Finding the thickness of a film with (11-20) faces that gives AlB2 (P6/mmm) a target mean nearest-neighbour distance

The question addressed here is what thickness of a film with (11-20) faces gives AlB2 (P6/mmm) a mean nearest-neighbour distance of 1.9220 Å, to within 0.0007 Å. Each step is a calculation with PET-MAD-S 1.6, carried out in UPET. The available settings are limited to 6, 7.5, 9 and 10.5 Å.

The search begins at 7.5 Å, which yields 1.9185 Å. Too low so far. To establish the direction, a second point is taken at 9 Å, which yields 1.9221 Å. This meets the target within the tolerance, and the search finished after two runs.